**Searching crystals of space group P-6m2 for a target mean nearest-neighbour distance**

Search over 13 crystals of space group P-6m2 for a mean nearest-neighbour distance of 2.536 Å, within 0.030 Å. One PET-OMat-S calculation per candidate, run in UPET.

Each candidate's mean atomic mass is known in advance, as follows:

```
candidate,mean atomic mass (u)
Zr6BiSb,109.8
ScVInC,55.7
MnFe2Co,56.4
Ni2HgPb,131.3
NiIrRu2,113.3
Al7Co,31.0
AlGaIn2S6,51.9
Fe6SnBi,82.8
NiPd,82.6
Ag2AuSn,132.9
Mn3Pd,67.8
Zr3HfN4,63.5
Ba3BiP,130.4
```

For crystals of space group P-6m2, earlier results link mean atomic mass and mean nearest-neighbour distance: where the mean atomic mass is higher, the mean nearest-neighbour distance is mostly larger as well. This sets the order of the search. The search starts at Zr3HfN4, which gives a mean nearest-neighbour distance of 2.288 Å. The result is too low. Moving to a higher mean atomic mass, Fe6SnBi at 82.8 u gives 2.555 Å. Fe6SnBi meets the target with 2.555 Å.